Using Quantum ESPRESSO with PBEsol, candidates among 10 crystals of four elements are calculated one by one until one has a mean nearest-neighbour distance of 2.15 Å, within 0.02 Å.

For each candidate the table gives the mean atomic mass, which is known beforehand.

| candidate | structure | mean atomic mass (u) |
|---|---|---|
| HfNb2MoN4 | Pmm2 | 64.5 |
| Sc2GaIn3N6 | C2/m | 49.0 |
| LaMgInO4 | I4mm | 48.9 |
| Al4As2PN | P-42m | 37.8 |
| Al3GaSb3P | Amm2 | 68.4 |
| La2HfTiO7 | Imma | 56.0 |
| Ba2CdHgTe4 | Pmn2_1 | 137.3 |
| ZrHf2TiSe8 | I-42m | 94.0 |
| SrCuTeF | P4/nmm | 74.4 |
| TaNbVN3 | P3m1 | 61.1 |

Guide for the choice: in earlier results for crystals of four elements, mean atomic mass and mean nearest-neighbour distance mostly rise together.

The first calculation, for Sc2GaIn3N6, gives 2.21 Å. Since the value is too high, a crystal with a lower mean atomic mass is chosen next. This is Al4As2PN, with 37.8 u, and it gives 2.15 Å. Close enough to 2.15 Å, so this crystal is the answer. Stopped after two runs.